This part searches for a value of the strain along [100] under uniaxial stress that brings the volume per atom of TiSi (Pnma) to 15.06 Å³. Results within 0.02 Å³ count as a match. The method is PET-MAD-S 1.6, and the program is UPET. We were limited to runs at -1.5, 0, +1.5 and +3 %.

The first calculation is at 0 %. The result is 14.82 Å³. So far the result is too low. Since stretching a crystal usually gives it more volume, the next setting should be +1.5 %. The run with +1.5 % gives 14.94 Å³.

I drew a straight line through the last two results. It meets the target at about +3.0 %. The nearest setting is +3 %, which gives 15.05 Å³. This value is close enough to 15.06 Å³. No further runs are needed.